Searching crystals of space group I4_1md for a given elastic constant C12

I searched 10 crystals of space group I4_1md for an elastic constant C12 of 202 GPa, with a tolerance of 5 GPa, calculating one candidate at a time with PET-OMAD-S in UPET.

Earlier calculations give the formation energy of each candidate, listed in the table below.

| candidate | formation energy (eV/atom) |
|---|---|
| NbP | -1.100 |
| NbAs | -0.744 |
| BaPdTe | -1.159 |
| MoAs | -0.252 |
| TaAs | -0.599 |
| LaAlGe | -0.655 |
| MgAl2Se2S2 | -1.081 |
| WAs | 0.123 |
| TiAlGa | -0.477 |
| TaP | -1.030 |

For crystals of space group I4_1md, earlier results show that those with a higher formation energy mostly have a higher elastic constant C12, so I used that to guide the choice. I began with NbP. Its elastic constant C12 comes out at 153 GPa. To bring the value up, NbAs is chosen for its higher formation energy (-0.744 eV/atom). Result: 148 GPa. That result for NbAs goes against the trend, so the formation energy alone doesn't decide it. I continued from this point. To bring the value up, TiAlGa is chosen for its higher formation energy (-0.477 eV/atom). Result: 72 GPa. That result for TiAlGa goes against the trend, so the formation energy alone doesn't decide it. I continued from this point. To bring the value up, WAs is chosen for its higher formation energy (0.123 eV/atom). Result: 204 GPa. This crystal is the one I was searching for.